### Search among crystals of four elements for a specified density

The aim is to identify, among 11 crystals of four elements, one whose density equals 10.08 g/cm³ within 0.20 g/cm³. Each candidate is calculated separately in the unnamed code using HSE06. The mean atomic mass of each candidate is already known and is listed below.

| candidate | mean atomic mass (u) |
|---|---|
| TiNbAlC (P-3m1) | 44.9 |
| ZrNbW2N2 (Amm2) | 96.6 |
| ZrHf2AlN (Cmc2_1) | 97.8 |
| NiCuPdSb (Pmmm) | 87.6 |
| TaVSi2As2 (P4mm) | 73.0 |
| KBaHf2O6 (Fm-3m) | 62.9 |
| Al4AgAu2Pt (P2_1) | 100.6 |
| Mg2CdHg2Te5 (C222_1) | 120.0 |
| AlGa3P2N2 (I4/mmm) | 40.8 |
| Si3Ge4SnC8 (Fmm2) | 36.8 |
| Sr2LiRuO6 (I4/m) | 37.9 |

For crystals of four elements, previous results show a tendency for the density to be higher where the mean atomic mass is higher. This is used to guide the search.

1. For the first candidate, AlGa3P2N2, the calculation yields 5.20 g/cm³.
2. This lies below the target. With its higher mean atomic mass of 100.6 u, Al4AgAu2Pt is calculated next and gives 9.94 g/cm³.

The result is within the tolerance, and the search ends with this crystal.